### Biaxial strain in the (110) plane as a control on the minimum optical phonon frequency of Si3N4 (I-43d)

Using PBEsol in VASP, we look for the biaxial strain in the (110) plane that brings the minimum optical phonon frequency of Si3N4 (I-43d) to 257.3 cm⁻¹, within 0.8 cm⁻¹. We treat the settings as a discrete list: -4.5, -3, -1.5 and 0 %. A run at any value outside this list is not possible.

At 0 %, our first run yields 273.0 cm⁻¹. Our first choice is the setting at one end of the range, and the result is too high. Only one side is left to search. We continue with -1.5 %, which gives 269.0 cm⁻¹. We are moving toward the target, but too slowly. A run further on, at -3 %, gives 263.7 cm⁻¹. We fit a straight line to the last two runs and read off about -4.8 %. The run at -4.5 %, nearest to that, gives 257.1 cm⁻¹. That value lies close enough to the target, 257.3 cm⁻¹, and we stop after four runs.